**Searching among crystals of three elements for a crystal with a set elastic constant C33**

The task is to find, among 13 crystals of three elements, one with an elastic constant C33 of 207.61 GPa to within 5.00 GPa. I run MEAM in LAMMPS for one candidate after another. I list below the known volume per atom of the candidates, as obtained in earlier calculations.

```
candidate,structure,volume per atom (Å³)
MnFe2Ni3,P4/mmm,11.56
CrFeNi2,P4mm,11.47
Fe2Co3Ni2,I4mm,11.26
Mn2FeNi,P4/mmm,11.86
FeCo6Ni7,P4/mmm,11.19
MnFe3Ni12,P4/mmm,11.24
Al5CoNi4,P4/mmm,11.90
Mn3Co3Ni4,P4mm,11.38
Fe2Co2Ni,R3m,11.34
MnFe2Co,P4mm,11.64
MnCoNi6,R-3m,11.18
FeCo2Ni,P4/mmm,11.22
MnFeNi,I4mm,11.77
```

The choice follows what earlier results show for crystals of three elements, namely that the elastic constant C33 tends to fall as the volume per atom rises.

First I calculate MnCoNi6 and get 363.59 GPa. The result is above the target. Next is Mn2FeNi, with a larger volume per atom of 11.86 Å³, which gives 195.78 GPa. From the last two results, a linear estimate puts the target at a volume per atom of about 11.81 Å³. Among the remaining crystals, MnFeNi is closest with 11.77 Å³. It gives 211.01 GPa. That matches the target of 207.61 GPa within the tolerance, and I stop after three runs.